To identify which of 11 crystals of space group P-43m had a Debye temperature of 272 K within 10 K, the candidates were calculated individually with PET-OMat-S in UPET.

The table below gives the known mean atomic mass of each candidate.

```
candidate,mean atomic mass (u)
Ga3InP4,55.99
Li4Ga4Si3Ge,38.63
Sn3As4,93.69
SiGe4Sn3,84.34
Co4Mo4SiGe3,72.13
GaAl3N4,25.84
Ge3As4,73.94
Si3As4,54.85
Mg4TeSe3,57.72
Mg3Ag2S4,46.32
Si3P4,29.74
```

Earlier results for crystals of space group P-43m showed that those with a higher mean atomic mass mostly had a lower Debye temperature, and this guided the choice of candidates.

The first candidate was Si3P4, whose Debye temperature came out as 574 K. To lower the result, a candidate with a higher mean atomic mass was selected, namely Co4Mo4SiGe3 (72.13 u). It gave 375 K. Being too high, the result led to the choice of SiGe4Sn3, a crystal with a higher mean atomic mass of 84.34 u, which yielded 268 K. This result identified the crystal that had been sought, after three runs.